Goal: among 14 crystals that contain platinum, find one with a mean nearest-neighbour distance of 2.84 Å within 0.02 Å. Each candidate is calculated in turn with PBE+D3(BJ) using the unnamed plane-wave code.

Listed below: the known mean atomic mass of all candidates.

```
candidate,structure,mean atomic mass (u)
PtAs2,P-3m1,115.0
PtTeS,P-3m1,118.2
HfPt2S6,C2/m,84.6
PtSe2,Pa-3,117.7
Pt3Te4Se2,C2/m,139.3
Pt2SnS6,P-3m1,77.9
PtSnTe4,P3m1,137.4
PtTe2,CdI2 type,150.1
VPtSe2S2,C2/m,78.0
TiPtSnSe6,Cm,92.8
PdPtCl4,Pc,73.9
PtTeS,P2/m,118.2
PtPbS4,P-3m1,88.4
HgPtSb3,I4mm,152.2
```

Earlier results for crystals that contain platinum show that those with a higher mean atomic mass mostly have a larger mean nearest-neighbour distance. This guides the choice. For HfPt2S6, the first candidate, the mean nearest-neighbour distance is 2.42 Å. With the value too low, HgPtSb3 is tried next for its higher mean atomic mass of 152.2 u. Result: 2.85 Å. With a result matching 2.84 Å, this crystal is the one looked for. It took two runs.